Tuning the volume per atom of Zn2CdHgTe4 (R3m) by biaxial strain in the (0001) plane

This entry seeks the biaxial strain in the (0001) plane at which Zn2CdHgTe4 (R3m) has a volume per atom of 31.187 Å³. A deviation of 0.040 Å³ is accepted. The runs use PET-OMAD-S in UPET 0.3.1. Each run must use one of the settings 0, +0.75, +1.5 and +2.25 %.

The search starts at +2.25 %. The value there is 32.063 Å³. The result up to now is too high. The relevant fact is that stretching a crystal usually gives it more volume. This points toward +0.75 %. At +0.75 % the value is 31.463 Å³.

A straight line through the last two runs reaches the target at about +0.06 %. The nearest available setting is 0 %. It gives 31.166 Å³. The result matches the target of 31.187 Å³ within the tolerance. The search stops after three runs.